12 crystals that contain mercury are candidates. Goal: bulk modulus 45 GPa within 1 GPa. The bulk modulus of each is computed in turn with PET-OMat-S+D3(BJ) in UPET 0.3.1.

The table below lists the volume per atom of every candidate, taken from earlier calculations.

```
candidate           structure  volume per atom (Å³)
MgZn2Cd3Hg2Te8             C2                32.825
Zn4BeCdHg2Te4Se4         Fmm2                26.723
Zn3HgSeS3                 R3m                21.720
Hg2SeS                 P2_1/m                25.448
Mg5Cd6HgTe6S6            P31m                28.845
HgTe              zinc blende                35.182
Cd4HgTe3Se2              Imm2                32.276
CdHg3Te3Se                 Cm                33.550
MnHg2S3                 I-4m2                24.171
ZnHg4Se3S2               Imm2                26.497
Zn2BeHgTe4              I-42m                28.028
Lu2HgS4                spinel                23.919
```

For crystals that contain mercury, earlier results indicate that bulk moduli mostly fall as volumes per atom rise. Candidates are chosen accordingly. The first candidate is Zn2BeHgTe4, with a bulk modulus of 49 GPa. A candidate with a larger volume per atom should bring the value down. The next one is Mg5Cd6HgTe6S6, whose volume per atom is 28.845 Å³, and it gives 44 GPa. This crystal satisfies the search for 45 GPa. Total: two runs.